Picking out one of the point defects in crystals that contain nickel by its change in volume per atom

We're looking among 10 point defects in crystals that contain nickel for one with a change in volume per atom of 1.316 %, to within 0.060 %. We work through them one by one, using EAM in LAMMPS.

Earlier calculations give us the distance to the site's neighbours for each candidate, listed here:

```
candidate,crystal structure,defect,mean distance to neighbours (Å)
Fe3Ni5PdPt3,Pmmm,20% Cu,2.555
Ni3Pt2,C2/m,"Fe-doped, cell of 30 atoms",2.575
Ni,fcc,"Cu-doped, cell of 27 atoms",2.499
Ni2Pd,Immm,5.56% Pt,2.618
FeNi2,I4/mmm,11.1% Co,2.506
CoNiPt2,Pmmm,25% Al,2.678
FeNiPt,P3m1,"11.1% Co, −1% biaxial strain in the (0001) plane",2.594
Fe3Ni4Pd3Pt2,P2/m,"Au-doped, cell of 24 atoms",2.639
Fe2Co2Ni7Pt,Pmm2,14.3% Cu,2.535
Fe5Co4Ni,P4/mmm,20% Cu,2.496
```

Looking at earlier results for point defects in crystals that contain nickel, we see that a larger distance to the site's neighbours usually comes with a larger change in volume per atom. That tells us where to look.

Starting with Fe5Co4Ni with 20% Cu, the result is 0.672 %. This is too low. A crystal with a larger distance to the site's neighbours is next. This is Fe3Ni5PdPt3 with 20% Cu, with a distance to the site's neighbours of 2.555 Å. It gives 0.936 %. A straight line through the last two results puts the target at a distance to the site's neighbours of about 2.640 Å. The closest remaining candidate is Au-doped Fe3Ni4Pd3Pt2, at 2.639 Å, and it gives 1.131 %. Since the result is below the target, we pick CoNiPt2 with 25% Al with its larger distance to the site's neighbours of 2.678 Å. That gives 2.458 %. If you put the results so far next to the rule that guided the search, the window for distance to the site's neighbours is 2.639 Å to 2.678 Å. That's where the crystal we're after should be. The trouble is that none of the remaining candidates lands there. Our nearest result is for Au-doped Fe3Ni4Pd3Pt2: 1.131 %.